## Tuning the density of Ru5Mo3 (Pmm2) by biaxial strain in the (001) plane

Using UPET with PET-OMat-S, we search for the biaxial strain in the (001) plane giving Ru5Mo3 (Pmm2) a density of 10.942 g/cm³, within 0.040 g/cm³. We can run at -3, -1.5, 0, +1.5 and +3 % only.

The first run, at 0 %, gives 11.351 g/cm³. Next comes +1.5 %, chosen because stretching a crystal usually lowers its density and the value so far is too high. This run gives 11.153 g/cm³. A straight line through the last two runs reaches the target at about +3.1 %. The nearest available setting is +3 %, which gives 10.951 g/cm³. Target reached: +3 % gives 10.951 g/cm³, using three runs in total.